# Looking among crystals of space group I-4 for a given band gap

Target: a band gap of 0.4 eV (tolerance 0.1 eV) among 9 crystals of space group I-4. I run PBEsol in GPAW 26.7.0 on one candidate after another. For each candidate the mean nearest-neighbour distance is already known from earlier calculations, as follows.

| candidate | mean nearest-neighbour distance (Å) |
|---|---|
| CsZnPS4 | 2.282 |
| ZnCu2SiTe4 | 2.546 |
| CdCuAgGeSe4 | 2.445 |
| GaAsS4 | 2.213 |
| Si4SnC5 | 1.916 |
| YGaCu2S4 | 2.338 |
| TiGeO4 | 1.767 |
| LiLaW2Se8 | 2.439 |
| AlGaCu2Te4 | 2.569 |

For crystals of space group I-4, earlier results suggest that the band gap is mostly smaller where the mean nearest-neighbour distance is larger. I pick candidates on that basis. I start with CdCuAgGeSe4: 0.0 eV. That is below the target. I move to a smaller mean nearest-neighbour distance and take YGaCu2S4 (2.338 Å), which gives 1.3 eV. Linear estimate: a mean nearest-neighbour distance of about 2.412 Å. Among the remaining crystals LiLaW2Se8 comes closest at 2.439 Å. It gives 0.4 eV. This crystal meets the target of 0.4 eV, and the search is over.